### Crystals of space group Pna2_1 screened for a target minimum optical phonon frequency

This memo describes a search among 9 crystals of space group Pna2_1 for a crystal whose minimum optical phonon frequency is 96.27 cm⁻¹, within 4.00 cm⁻¹. Each candidate is calculated in turn with PBEsol in the unnamed code. Earlier calculations give the mean nearest-neighbour distance of each candidate, as listed below.

```
candidate  mean nearest-neighbour distance (Å)
CdP2                                      2.29
LiInS2                                    2.43
GaCuO2                                    1.88
NbSbO4                                    1.93
MgSiN2                                    1.83
ZnHgSe2                                   2.49
ScAlN2                                    1.93
SiO2                                      1.62
NaInS2                                    2.53
```

In earlier results for crystals of space group Pna2_1, the mean nearest-neighbour distance and the minimum optical phonon frequency mostly move in opposite directions, so that a larger mean nearest-neighbour distance tends to mean a lower minimum optical phonon frequency. The candidates are picked with this in mind.

1. A first calculation for GaCuO2 gives a minimum optical phonon frequency of 60.33 cm⁻¹.
2. That is too low. A candidate with a smaller mean nearest-neighbour distance is needed, so SiO2 (1.62 Å) comes next and gives 95.13 cm⁻¹.

That value is close enough to 96.27 cm⁻¹, so this crystal is the one sought, found after two runs.